So for SnO (P4/nmm), we're looking for the strain along [110] under uniaxial stress where the uniaxial stress comes out at 2.0 GPa, within 0.5 GPa. The runs are r2SCAN+D3(BJ), done in VASP 6.6.1. The choices are -2.4, -1.2, +1.2 and +2.4 %. Those are the only settings we can run.

The first run is at -1.2 %, and it gives -2.3 GPa. Right now we are too low. Here is the physics: more stretching needs more tensile stress. That points to +1.2 %. The result is 2.2 GPa. Close enough to 2.0 GPa. We can stop.